The task: find the strain along [110] under uniaxial stress at which BaCaTi2O6 (P4mm) has a volume per atom of 13.13 Å³, within 0.02 Å³. We use PBE in VASP 6.6.1 for each run. Only a fixed set of settings can be run: -1, 0, +1 and +2 %.

The first run, at +2 %, gives 12.78 Å³. The first run sat at one end of the settings, and the value was too low. There is nowhere to go but the other way. So the next run uses 0 %, which gives 13.02 Å³. From the last two runs, a linear estimate puts the target at about −0.9 %. We take −1 %, the closest available. It gives 13.14 Å³. That falls within the tolerance. We are done after three runs.